**Which of the crystals of three elements has the band gap we need**

We are looking among 11 crystals of three elements for one with a band gap of 1.06 eV, to within 0.20 eV. Each candidate is calculated separately with HSE06 in VASP. The crystal structures were relaxed beforehand with PBE, not with the method used for these values. Below is the mean atomic mass of each candidate, known before the search starts.

```
candidate,structure,mean atomic mass (u)
Mn2BiI,P-6m2,111
TaAlO4,I-4m2,45
GaInP2,Cm,62
SnSiO4,C222_1,35
Cu4SnAs10,R3m,75
Mg4Se3S,R3m,46
Li6HgO4,P4_2/nmc,28
Hg2TeS,P4/mmm,140
Ga3PO7,R3m,32
TiCd2O4,Pbam,48
Sc3BN4,Amm2,25
```

A useful guide for crystals of three elements: in earlier results, a higher mean atomic mass mostly came with a smaller band gap. We choose candidates with this in mind.

1. We begin with Sc3BN4 and obtain 1.57 eV.
2. To bring the value down we choose a higher mean atomic mass: Ga3PO7 has 32 u and gives 4.99 eV.
3. The value for Ga3PO7 moved the wrong way, which shows that the mean atomic mass is not the whole story. We keep going. To bring the value down we choose a higher mean atomic mass: Mn2BiI has 111 u and gives 1.16 eV.

That is close enough to 1.06 eV, and this crystal is the one we were after.